The target is a volume per atom of 29.26 Å³ for LaZrBr2 (R3m), with an accepted deviation of 0.04 Å³. The required biaxial strain in the (0001) plane is found from a series of PBE+D3(BJ) calculations in VASP 6.6.1. Calculations can be performed only at -1, -0.5, 0, +0.5 and +1 %.

The first run is made at 0 % and gives 28.82 Å³. The value obtained so far is too low. Since stretching a crystal usually gives it more volume, the next run is made with +0.5 %, which gives 29.03 Å³. From a linear estimate based on the last two results, the target is expected near +1.05 %. The closest setting that can be used is +1 %, where 29.24 Å³ is obtained. The target is thereby met within the tolerance, so no further runs are made.